Adjusting share of Sb replaced by As to reach a target Young's modulus in Al4BSb5 (Imm2)

Target for this search: a Young's modulus of 86.6 GPa for Al4BSb5 (Imm2), within 1.0 GPa, set by choosing the share of Sb replaced by As. The runs are done with SevenNet-0 in SevenNet 0.13.0. For now, the runs are limited to the settings 40, 60, 80 and 100 %.

A first run at 80 % comes out at 79.6 GPa.

That is too low, and one run does not show which way to go, so a second run follows at 100 %. It gives 86.5 GPa. This lies within the tolerance, so the search ends here.